Volume per atom of ZnCdO2 (P3m1) as a function of pressure

Calculations with PBEsol, carried out in Quantum ESPRESSO, are used to find the pressure that brings the volume per atom of ZnCdO2 (P3m1) to 12.9 Å³, within 0.1 Å³. The data cover the settings 0, 5, 10 and 20 GPa and no others.

At 0 GPa, the starting point, the result is 13.9 Å³. The value so far is too high. Since pressure lowers the volume per atom, the next setting is 5 GPa, on the side this points to. It gives 13.3 Å³.

A straight line through the last two runs reaches the target at about 8.3 GPa. The nearest available setting is 10 GPa, which gives 12.9 Å³. The search is complete after three runs, since the result lies within the tolerance.